## The biaxial strain in the (0001) plane at which GaAlP2 (R3m) reaches the band gap I was after

For GaAlP2 (R3m), I searched for the biaxial strain in the (0001) plane that sets its band gap to 2.09 eV, within 0.02 eV, using HSE06@PBE in GPAW. Before these calculations, I had relaxed the crystal structures with PBEsol. I could only run the calculations at 0, +1.2, +2.4 and +3.6 %, so the answer has to come from those settings.

The first calculation, at 0 %, comes out at 2.28 eV. At the edge of the available range, the first setting gives a value above the target. The search is thus restricted to one side. Setting +1.2 % is tried next and yields 2.21 eV. By a straight line through the last two points, the target should lie around +3.3 %. At +3.6 %, the nearest setting, the result is 1.80 eV. A straight line through the last two runs reaches the target at about +1.9 %. The nearest setting available is +2.4 %, and it gives 2.09 eV. This is within the tolerance, so the search is over.